A search of films with (001) faces for a given electron affinity

Calculations with PBEsol in Quantum ESPRESSO are used to search 14 films with (001) faces for one with an electron affinity of 1.74 eV, within 0.10 eV. Only one candidate is calculated at a time. Earlier calculations give the band gap of the candidates, which is tabulated below.

| candidate | crystal structure | film | band gap (eV) |
|---|---|---|---|
| NaScSi2O6(001) | C2/c | 5.1 Å | 2.8 |
| LaNbO4(001) | I4_1/a | 8.6 Å | 3.9 |
| BeO(001) | P4_2/mnm | 10.8 Å | 5.5 |
| PbTe(001) | rock salt | 19.3 Å | 0.9 |
| NaCl(001) | rock salt | 11.2 Å | 5.0 |
| Mg3Zn2O5(001) | Immm | 7.5 Å | 0.9 |
| LiInO2(001) | I4_1/amd | 9.3 Å | 1.1 |
| SiGeN2O(001) | P2_1 | 9.6 Å | 2.7 |
| SnF2(001) | P2_12_12_1 | 12.3 Å | 3.5 |
| NaBr(001) | rock salt | 11.9 Å | 4.2 |
| AgCl(001) | rock salt | 8.2 Å | 1.0 |
| PbI2(001) | rutile | 9.5 Å | 2.1 |
| SrZrO3(001) | Pnma | 11.5 Å | 3.8 |
| AlPO4(001) | P2_1 | 4.5 Å | 5.7 |

The selection is guided by earlier results for films with (001) faces, in which a larger band gap mostly accompanies a smaller electron affinity.

The first candidate chosen is SrZrO3(001). Its electron affinity is calculated as 2.06 eV. The value lies above the target. A candidate with a larger band gap is therefore needed, and NaBr(001), with 4.2 eV, is calculated, giving 2.18 eV. The rule of thumb is not followed by NaBr(001), whose result lies further from the target. Factors other than the band gap must therefore play a part, and the search is continued. As the result is too high, NaCl(001) is taken next, its band gap of 5.0 eV being larger. The calculation gives 1.69 eV. Since the target of 1.74 eV is met within the tolerance, this crystal is taken as the answer.